# Selecting from crystals of space group F-43m by band gap

This section describes a search among 13 crystals of space group F-43m for a band gap of 5.6 eV, within a tolerance of 0.2 eV. Each candidate was calculated in turn with PBE0@PBE as implemented in GPAW. The crystal structures used here had been relaxed beforehand with PBE. Before the search, the mean atomic mass of each candidate was already available. It is listed below.

```
candidate   mean atomic mass (u)
SrHfMoO6                    50.9
CsLiMoO4                    42.8
RbClO4                      30.8
BaCaYPO6                    39.3
SnSiO4                      35.1
SiCO4                       17.3
BaCaYNbO6                   45.5
BaHfMoO6                    56.4
CaZrHfPbO6                  61.3
KSrHfBiO6                   61.0
CsKSnCl6                    55.9
K2ZrZnO4                    37.3
CaHfMoO6                    45.6
```

Earlier results for crystals of space group F-43m show that those with a higher mean atomic mass mostly have a smaller band gap. We use this to guide the choice of candidates.

For the first candidate, SrHfMoO6, the calculation yields a band gap of 3.8 eV. Since the result is too low, we moved to a lower mean atomic mass and calculated K2ZrZnO4 (37.3 u), obtaining 4.2 eV. The result falls short of the target, which points to a crystal with a lower mean atomic mass. For SnSiO4, with 35.1 u, the value is 5.5 eV. This crystal is the one we were looking for, and the search ends here.